Find the biaxial strain in the (010) plane that brings the volume per atom of CdAuP3 (C2/m) to 19.257 Å³ within 0.040 Å³. Calculations use PBEsol in VASP. The available settings are -3, -2, -1 and 0 %. Runs cannot be performed anywhere else.

Run 1 at 0 %: 19.776 Å³. So far the result is too high, and stretching a crystal usually gives it more volume. This points to -1 %, where we obtain 19.520 Å³. A straight line through the last two runs reaches the target at about -2.0 %. The nearest available setting is -2 %, which gives 19.273 Å³. The result agrees with the target of 19.257 Å³ within the tolerance, so no further runs are needed.